### Selection among crystals of space group P3 that contain oxygen by band gap

Among 15 crystals of space group P3 that contain oxygen, one with a band gap of 3.31 eV to within 0.20 eV is sought. Candidates are calculated one after another, using PBEsol in GPAW. The table below lists the volume per atom of each candidate, taken from earlier calculations.

| candidate | volume per atom (Å³) |
|---|---|
| KNaTeO3 | 17.26 |
| HfSi2GeO8 | 18.75 |
| SiSn3O8 | 21.36 |
| Si3SnO8 | 17.56 |
| Na2PBrO8 | 27.21 |
| HfTiSi2O8 | 21.47 |
| Ba3Si6N4O9 | 14.11 |
| SiGePb2O8 | 20.65 |
| HfSi2PbO8 | 21.05 |
| TiSi2SnO8 | 19.35 |
| TiSi3O8 | 17.57 |
| Na2PO8F | 18.14 |
| SiGeSn2O8 | 19.82 |
| Na2PIO8 | 28.99 |
| HfSi2CO8 | 15.10 |

Earlier results show that for crystals of space group P3 that contain oxygen the band gap is mostly smaller when the volume per atom is larger. The choice of candidates follows this trend.

The first candidate is SiGePb2O8, with a calculated band gap of 1.36 eV. This is below the target, so a crystal with a smaller volume per atom is taken next: KNaTeO3, with a volume per atom of 17.26 Å³. It gives 3.49 eV. This lies within the tolerance, which identifies this crystal as the one sought.